Target: a minimum direct gap of 3.001 eV (within 0.006 eV) for WMoPb2O8 (I-4). The biaxial strain in the (100) plane is varied and each setting is calculated with PBE in VASP. Calculations are available only at -1.5, 0, +1.5 and +3 %.

A first calculation at +1.5 % yields 3.094 eV.

Above target, direction unknown: a run at 0 % gives 3.078 eV.

The change was in the right direction but too small. A run further on, at −1.5 %, gives 2.998 eV.

With this run the target of 3.001 eV is reached within the tolerance, after three runs in all.

By interpolation between runs, 3.001 eV corresponds to roughly −1.44 %.